We determine the biaxial strain in the (100) plane at which the effective hole mass of ZrO2 (Pca2_1) reaches 2.103 mₑ to within 0.010 mₑ, using PBEsol calculations in VASP. The search is restricted to the discrete settings -1, 0, +1 and +2 %.

Starting at 0 %, we obtain 1.929 mₑ. With the result too low and only one point available, the trend cannot be inferred, so we also calculate at +1 %, obtaining 1.856 mₑ. The direction of the last step was incorrect. Reversing to -1 % gives 2.096 mₑ. This value meets the target within the tolerance, and no further calculations are required.